**The biaxial strain in the (001) plane at which CuAuPd4Sn2 (Pmmm) attains a given volume per atom**

A search was made for the biaxial strain in the (001) plane at which the volume per atom of CuAuPd4Sn2 (Pmmm) equals 15.34 Å³ to within 0.02 Å³, using PBEsol as implemented in the unnamed code. Calculations are available only at -4.5, -3, -1.5 and 0 %, so the search is confined to these settings.

Starting at -1.5 %, the calculation gives 15.69 Å³. It is known that stretching a crystal usually gives it more volume. As the result so far was too high, the search continued with -4.5 %, yielding 15.35 Å³. This is close enough to the target of 15.34 Å³, and the search ended after two runs.